Calculations with PBE, run in VASP, are used to find the strain along [0001] under uniaxial stress that brings the mean nearest-neighbour distance of SiGe2Sn (R3m) to 2.4961 Å, allowing 0.0010 Å either way. Any answer has to come from a short list, since runs are available at -1.6, -0.8, 0, +0.8 and +1.6 % and nowhere in between.

We begin at +1.6 %, which yields 2.5016 Å.

So far the value is too high. Since stretching a crystal usually moves its atoms apart, the next setting to try is +0.8 %, which gives 2.4956 Å. Close enough to the target of 2.4961 Å, that result ends the search.